# Matching a target mean nearest-neighbour distance within a set of crystals of three elements

Using MACE-MPA-0 in MACE, we look for a crystal with a mean nearest-neighbour distance of 2.567 Å, within 0.020 Å, among 12 crystals of three elements. The candidates are calculated one by one. The following table gives the known mean atomic mass for each candidate.

| candidate | structure | mean atomic mass (u) |
|---|---|---|
| SiGe2P4 | P2_1/m | 42.46 |
| NbWSi4 | P2_1/m | 64.85 |
| Al4SbAs3 | Amm2 | 56.81 |
| Ge5Se2S3 | Imm2 | 61.73 |
| Li2Si2O5 | I4_1/a | 16.67 |
| HfSnO4 | P-42_1m | 60.20 |
| MnCoPt6 | R-3m | 160.54 |
| Mn3GaC | Pm-3m | 49.31 |
| ZnSn3S4 | P3m1 | 68.72 |
| TaAl2Rh | P4/mmm | 84.46 |
| GaInAs2 | Cm | 83.60 |
| Fe2Ni3Pt3 | P4mm | 109.13 |

To choose the next candidate, we use a trend seen in earlier results for crystals of three elements: those with a higher mean atomic mass mostly have a larger mean nearest-neighbour distance.

Starting with HfSnO4, we get a mean nearest-neighbour distance of 2.087 Å.

The result is below the target. We therefore pick a crystal with a higher mean atomic mass, Fe2Ni3Pt3 (109.13 u), and get 2.568 Å.

This lies within the tolerance of the target, so we have found our crystal.